The task is to find which of 14 crystals that contain oxygen has a band gap of 2.3 eV, within 0.1 eV. The band gap is calculated for one candidate at a time, with r2SCAN+D3(BJ) in VASP. A prior relaxation with r2SCAN provided the structures for these calculations.

Each candidate appears below with its known mean atomic mass.

| candidate | structure | mean atomic mass (u) |
|---|---|---|
| CdCO3 | R-3c | 34.48 |
| HgSiO3 | R32 | 55.33 |
| SnO2 | I4_1/amd | 50.24 |
| Zn3CdO4 | Pmm2 | 46.57 |
| MgSi2SnO6 | C2/c | 29.52 |
| SrCaSn2O6 | Imm2 | 46.11 |
| RbZnCO3F | P-6m2 | 32.84 |
| SnO2 | fluorite | 50.24 |
| MgZnO2 | R3m | 30.42 |
| SiGe2Sn3O12 | P2 | 40.08 |
| MgZnO2 | R-3m | 30.42 |
| CuSnO2 | P2_1/m | 53.56 |
| SiGeO4 | P-42_1m | 27.45 |
| CsO2 | I4/mmm | 54.97 |

Among crystals that contain oxygen, a higher mean atomic mass mostly goes with a smaller band gap. The search uses this to pick candidates.

Candidate 1 is CsO2, with a band gap of 0.0 eV. This is below the target. The next crystal is SiGe2Sn3O12, whose mean atomic mass of 40.08 u is lower. It gives 2.9 eV. The last two results define a straight line. It reaches the target at a mean atomic mass of about 43.16 u. SrCaSn2O6 is nearest among those left, at 46.11 u, and it gives 2.7 eV. Too high a value calls for a higher mean atomic mass. The next candidate is SnO2 (I4_1/amd), at 50.24 u. The result is 2.2 eV. This value is close enough to the target. No further crystal is checked.